**Screening crystals of space group Pmm2 that contain nitrogen by density of states near the Fermi level: a guide for beginners**

In this example we have 13 crystals of space group Pmm2 that contain nitrogen and want to find one whose density of states near the Fermi level is 0.55 states/eV per atom, within 0.02 states/eV per atom. The density of states near the Fermi level is calculated for one candidate at a time, using PBE in VASP 6.6.1.

We can draw on earlier calculations here, since they give the volume per atom of every candidate. The table that follows summarizes them.

\begin{tabular}{lr}
\hline
candidate & volume per atom (Å³) \\
\hline
AlBSbN & 14.9 \\
AlGaBiN & 20.1 \\
Y2AlBN4 & 12.6 \\
AlGa3Sb2N2 & 19.2 \\
ZrNbCN & 11.8 \\
Ga3InSbN3 & 16.1 \\
Al2In2Sb3N & 26.5 \\
AlInSbN & 21.2 \\
W3MoN4 & 10.3 \\
RuWCN & 10.2 \\
AlIn3SbN3 & 18.5 \\
Nb3VCN3 & 10.5 \\
WMoN2 & 10.3 \\
\hline
\end{tabular}

We can let earlier results guide the search. Among crystals of space group Pmm2 that contain nitrogen, those with a larger volume per atom have mostly shown a lower density of states near the Fermi level. A first calculation for Y2AlBN4 gives 0.03 states/eV per atom. This is too low, so we next try a crystal with a smaller volume per atom: RuWCN, whose volume per atom is 10.2 Å³. It gives 0.69 states/eV per atom. Estimate by straight line: volume per atom ≈ 10.7 Å³. Next Nb3VCN3 (10.5 Å³): 0.56 states/eV per atom. With this result we have found the crystal we were after, and no further calculations are needed. In total, the search for 0.55 states/eV per atom took three runs.